Target for Hf5Ga3 (P6_3/mcm): a volume per atom of 19.40 Å³, within 0.03 Å³. I change the biaxial strain in the (0001) plane and calculate each setting with PBEsol in GPAW 26.7.0. I can only run the calculations at -0.8, 0, +0.8 and +1.6 %.

I started at 0 % and got 19.21 Å³. Result is too low. From physics, stretching a crystal usually gives it more volume. Next I ran +0.8 %, and it gave 19.41 Å³. Close enough to 19.40 Å³. Search done.